# Locating a target change in volume per atom among niobium-doped crystals that contain carbon

Calculations with PBEsol in the unnamed plane-wave code are made for one candidate at a time, to find which of 13 niobium-doped crystals that contain carbon has a change in volume per atom of -0.681 % within 0.070 %.

For each candidate, the distance to the site's neighbours from earlier calculations is shown in the table.

| candidate | crystal structure | defect | mean distance to neighbours (Å) |
|---|---|---|---|
| HfTa4C5 | R-3m | Nb-doped, cell of 40 atoms | 2.253 |
| TiC | rock salt | Nb-doped, cell of 54 atoms | 2.172 |
| Hf3TiC4 | C2/m | Nb-doped, cell of 32 atoms | 2.248 |
| Zr3TaC4 | Pm-3m | Nb-doped, cell of 32 atoms | 2.255 |
| Zr5C3N2 | R-3m | Nb-doped, cell of 30 atoms | 2.262 |
| Ti6Ga2C | P4/mmm | Nb-doped, cell of 36 atoms | 2.841 |
| HfTi3CN3 | R3m | Nb-doped, +4.5% biaxial strain in the (0001) plane, cell of 32 atoms | 2.218 |
| Hf4TiC5 | R-3m | Nb-doped, cell of 30 atoms | 2.249 |
| Ti7TaC4 | R3m | Nb-doped, cell of 48 atoms | 2.139 |
| HfTi2CN2 | Imm2 | Nb-doped, cell of 30 atoms | 2.202 |
| WMo3C4 | Imm2 | Nb-doped, cell of 32 atoms | 2.220 |
| TaSi2C3 | P3m1 | Nb-doped, cell of 48 atoms | 2.061 |
| SiC | zinc blende | Nb-doped, cell of 54 atoms | 2.028 |

Earlier results for niobium-doped crystals that contain carbon show that a larger distance to the site's neighbours mostly goes with a smaller change in volume per atom. This is used to guide the choice. A change in volume per atom of 0.048 % is obtained for the first candidate, Nb-doped Ti7TaC4. Too high a value is obtained, so the search moves to a larger distance to the site's neighbours. For Nb-doped Zr5C3N2, with 2.262 Å, the result is -0.923 %. A straight line through the last two results places the target at a distance to the site's neighbours of about 2.231 Å. Of the remaining candidates, Nb-doped WMo3C4 comes nearest (2.220 Å) and gives 0.563 %. As the value is too high, Nb-doped Zr3TaC4 is calculated next, its distance to the site's neighbours being larger at 2.255 Å. The result is -0.889 %. Too low a value is obtained, so the search moves to a smaller distance to the site's neighbours. For Nb-doped Hf3TiC4, with 2.248 Å, the result is -0.726 %. With this result, the search is concluded. This crystal meets the target.